Which of the films that contain phosphorus has the wanted ionisation energy

Among 8 films that contain phosphorus, I looked for one with an ionisation energy of 5.63 eV, within 0.02 eV. I calculated the ionisation energy with PBEsol in GPAW, one candidate at a time. Earlier calculations give the mean nearest-neighbour distance for all candidates. I list them below.

```
candidate         crystal structure                    film  mean nearest-neighbour distance (Å)
AlIn2P2N(11-20)                P3m1                   3.8 Å                                 2.18
CdSnAsP(11-20)                  R3m                   4.2 Å                                 2.50
GaP(110)                zinc blende                   3.9 Å                                 2.31
Cd4SbPCl2(11-20)                  –  9 Å, Sb at the surface                                 2.54
Al2BP3(100)                   I-4m2                   7.2 Å                                 2.16
CsKZn2P2(11-20)                   –  8 Å, Cs at the surface                                 2.57
AlIn2AsP2(11-20)               P3m1                   4.1 Å                                 2.42
Al2InP3(010)                   Imm2                   5.9 Å                                 2.38
```

I chose candidates using a trend from earlier results for films that contain phosphorus. Within this group, a larger mean nearest-neighbour distance is mostly accompanied by a lower ionisation energy.

The search began with Al2InP3(010), which gave an ionisation energy of 5.56 eV.

Since the result was too low, the next candidate needed a smaller mean nearest-neighbour distance. I chose GaP(110), with 2.31 Å, and got 5.63 eV.

This crystal is the one I was looking for, so the search ends here.